**Pressure as a means to set the minimum direct gap of B2SbAs (R3m)**

The target is a minimum direct gap of 1.64 eV ± 0.02 eV for B2SbAs (R3m). The required pressure is found from LDA runs in Quantum ESPRESSO. Calculations are available only at 0, 2, 4 and 8 GPa.

At 4 GPa, the result is 1.73 eV.

The result lies above the target. To find the direction, we calculate at 8 GPa and obtain 1.88 eV.

The linear estimate is about 1.6 GPa. Its nearest available setting, 2 GPa, returns 1.65 eV.

The result lies within tolerance, so the search stops after three runs.